## Adjusting biaxial strain in the (10-10) plane to reach a target band gap in Ge3N4 (P31c)

For Ge3N4 (P31c), we look for the biaxial strain in the (10-10) plane that gives a band gap of 2.817 eV within 0.020 eV. The band gap is calculated with r2SCAN, using the unnamed plane-wave code. All structures had first been relaxed with PBEsol. The properties were then calculated with another method. Runs can be done at -2, -1, 0, +1 and +2 %, and at no other setting.

Run 1 is at 0 % and gives 2.706 eV. The result is too low, and one point does not give a direction. A second run at +1 % gives 2.604 eV. The linear estimate from the last two runs is about -1.1 %. At -1 %, the nearest available setting, the result is 2.781 eV. The target is not yet reached, but the direction is correct. The next setting is -2 %, which gives 2.822 eV. No further runs are needed, because this value is within the tolerance. In total, the search took four runs. Interpolated between the runs, the setting that gives exactly 2.817 eV is about -1.88 %.